For Nb3Si (Pm-3n), the pressure that brings the mean nearest-neighbour distance to 2.6135 Å within 0.0020 Å was sought through calculations with r2SCAN in VASP. Calculations can be performed only at the following settings: 0, 2, 4, 6 and 8 GPa.

The first run, at 0 GPa, gave 2.6227 Å. The result up to this point was too high. This, together with the fact that pressure usually brings the atoms closer together, led to 2 GPa being calculated next, and 2.6136 Å was obtained. The target of 2.6135 Å was thus met within the tolerance, and no further runs were made.